## Adjusting strain along [100] under uniaxial stress to reach a chosen mean nearest-neighbour distance in ZnAuP3 (C2/m)

For ZnAuP3 (C2/m), I searched for the strain along [100] under uniaxial stress that brings the mean nearest-neighbour distance to 2.2790 Å ± 0.0010 Å. All runs used SevenNet-0 in SevenNet. The available settings are limited to -3, -1.5, 0, +1.5 and +3 %, and I have no runs at any other value.

The first run, at +3 %, gave 2.2980 Å. The value so far is too high. Since stretching a crystal usually moves its atoms apart, I moved to +1.5 %, which gave 2.2930 Å. A straight line through the last two runs reaches the target at about -2.7 %. The nearest available setting is -3 %, which gave 2.2785 Å. The result lies within the tolerance of the target, so no further runs are needed.